# Finding the pressure that gives YAlN2 (P3m1) the wanted minimum direct gap

I looked for the pressure that brings the minimum direct gap of YAlN2 (P3m1) to 2.559 eV, within 0.010 eV, using PBE in GPAW 26.7.0. Before these calculations, the structures had been relaxed with PBEsol, which is another method. The calculations can only be done at 0, 1.5, 3 and 6 GPa. Any answer has to come from that set.

At 0 GPa, the first calculation comes out at 2.442 eV.

That first value was too low, and because it came from the setting at the edge of the range, there's just one direction left to try. 1.5 GPa came next and gave 2.502 eV.

The linear estimate from the last two runs is about 2.9 GPa. I used the nearest available setting, 3 GPa, and got 2.561 eV.

That sits within the tolerance of the target, so no further runs are needed. Total: three runs.